Which crystal should we pick? The candidates are 12 crystals of four elements. The goal is a band gap of 3.4 eV, within 0.2 eV. We compute the band gap of each candidate separately, with RPBE in GPAW. The structures used here were not relaxed with the same method. They had been relaxed with PBE first. The mean atomic mass needs no new calculation. Here are the known values for all candidates.

```
candidate	mean atomic mass (u)
TiTaSiC (R3m)	67.2
CsKFe4As4 (Cmmm)	69.5
Cd3CoSe2S2 (Amm2)	77.3
NaLaTi2O6 (Amm2)	35.4
SiGe2SnO8 (P2)	35.0
NiPt3Si3Ge (Pm)	100.1
Mg3Zn2Cd3O8 (Pmm2)	41.8
LuYAl2O6 (R32)	41.4
KLaTi2O6 (Amm2)	37.0
Ca2SeSO6 (Pmn2_1)	28.7
Li2TaNbO6 (C2/m)	38.4
Mg2SiSnO6 (R3)	29.1
```

We can use a trend seen in crystals of four elements. Those with a higher mean atomic mass mostly have a smaller band gap. Candidate one is CsKFe4As4, with a result of 0.0 eV. To bring the value up, the next candidate has a lower mean atomic mass: Ca2SeSO6 (28.7 u). The result is 4.3 eV. Fit a straight line to the last two points. The target falls at a mean atomic mass of roughly 37.2 u. We pick KLaTi2O6 (37.0 u), the nearest one left. We get 2.2 eV. Draw a straight line through the last two results. It puts the target at a mean atomic mass of about 32.3 u. Of the candidates left, SiGe2SnO8 comes nearest, at 35.0 u. It gives 1.9 eV. This is a setback. SiGe2SnO8 took us away from the target, against the rule of thumb. The mean atomic mass alone does not decide the result. We go on. With the result below the target, the search moved to Mg2SiSnO6, whose mean atomic mass is lower at 29.1 u, and obtained 3.5 eV. That is our crystal. In total we made five runs.